We want the lattice parameter c of BaSrHf2O6 (Imm2) to equal 5.7374 Å, within 0.0100 Å. The setting we vary is the pressure. Each run is an r2SCAN calculation in the unnamed plane-wave code. Keep in mind that only a few settings are available. They are 0, 5, 10 and 20 GPa.

The first run is at 0 GPa. It gives 5.8636 Å.
The current value is too high. Here the physics helps, since pressure usually shortens the lattice parameters. The next setting is therefore 5 GPa. It gives 5.8158 Å.
Let us use a straight line through the last two results. It suggests about 13.2 GPa. The closest setting we can run is 10 GPa. The result there is 5.7749 Å.
The last step went the right way. It did not go far enough. So we continue to 20 GPa, which gives 5.7081 Å.
The search ends without a match. The target is 5.7374 Å. It lies between the results for 10 GPa and 20 GPa, which are neighbouring settings. Neither result is within the tolerance. 20 GPa comes closest, with 5.7081 Å. By linear interpolation, the target would be reached at about 15.6 GPa.

For reference, the following table collects all the runs in the order we made them.

| pressure (GPa) | c (Å) |
|---|---|
| 0 | 5.8636 |
| 5 | 5.8158 |
| 10 | 5.7749 |
| 20 | 5.7081 |